### AlSb (R-3m): adjusting pressure to reach a chosen lattice parameter c

This search fixes the pressure for which AlSb (R-3m) reaches a lattice parameter c of 14.58 Å, give or take 0.02 Å. Calculations: r2SCAN, GPAW 26.7.0. The only settings we can calculate are 0, 2, 4 and 6 GPa.

We start at 0 GPa and get 14.73 Å. The value so far is too high. Since pressure usually shortens the lattice parameters, the next run moves to 2 GPa, which gives 14.58 Å. This meets the target of 14.58 Å, so no further runs are needed.